Search across crystals of three elements for a given elastic constant C11

Among 14 crystals of three elements, we look for one whose elastic constant C11 lies within 6.00 GPa of 216.95 GPa. The calculations use the unnamed code at the rVV10 level, one candidate at a time.

The mean nearest-neighbour distance of each candidate is known from earlier calculations and is listed below.

| candidate | structure | mean nearest-neighbour distance (Å) |
|---|---|---|
| GaGeTe3 | P-31m | 2.659 |
| WMoTe4 | P-6m2 | 2.767 |
| ReSeS | R3m | 2.469 |
| ReTeS | R3m | 2.536 |
| ZnSiSe3 | R-3 | 2.438 |
| GaBP2 | P-6m2 | 2.099 |
| WMoS4 | P-6m2 | 2.438 |
| Hf3TiTe8 | R-3m | 2.871 |
| In2SeS | R3m | 2.635 |
| Ga2Fe2O5 | P-3m1 | 1.968 |
| Ga2CoS4 | P-3m1 | 2.312 |
| ZrCu2Cl6 | R-3 | 2.285 |
| VSbS4 | P-6m2 | 2.555 |
| NiH2O2 | P-3m1 | 1.200 |

Among crystals of three elements, a larger mean nearest-neighbour distance has mostly gone with a lower elastic constant C11 in earlier results. The search uses this to decide which candidate to try.

1. For the first candidate, ReSeS, the result is 96.26 GPa.
2. Since the value is too low, Ga2Fe2O5 is tried next because of its smaller mean nearest-neighbour distance of 1.968 Å. Its result is 218.79 GPa.

This is the crystal the search was looking for, so it ends here.